LDA calculations in GPAW 26.7.0, done one candidate at a time, are used to find which of 10 crystals of space group R3m has a minimum direct gap within 0.06 eV of 0.78 eV. The structures were not relaxed with the method used for these calculations. They come from an earlier relaxation with PBEsol.

The table gives the known mean atomic mass of every candidate.

| candidate | mean atomic mass (u) |
|---|---|
| GeS | 52.3 |
| Tl3AsS3 | 112.0 |
| BaSrTi2O6 | 41.7 |
| ScInO3 | 41.6 |
| TaCu3Se3S | 80.1 |
| GaInCdO4 | 51.6 |
| Cu3TeS3Cl | 56.2 |
| KIO3 | 42.8 |
| ZnCdSeS | 72.2 |
| ScInN2 | 46.9 |

Earlier results for crystals of space group R3m show that those with a higher mean atomic mass mostly have a smaller minimum direct gap, and we use this to guide the choice. First, ScInO3 is calculated, with a result of 2.23 eV. The result lies above the target, so we pick Tl3AsS3, whose mean atomic mass of 112.0 u is higher. Its result is 0.65 eV. The result lies below the target, so we pick TaCu3Se3S, whose mean atomic mass of 80.1 u is lower. Its result is 2.06 eV. After three runs, we stop the search without having found the crystal we were looking for. The rule we followed, together with the values obtained so far, places the wanted mean atomic mass between 80.1 u and 112.0 u. No candidate left on the list lies in that interval. The nearest value we obtained was 0.65 eV, for Tl3AsS3.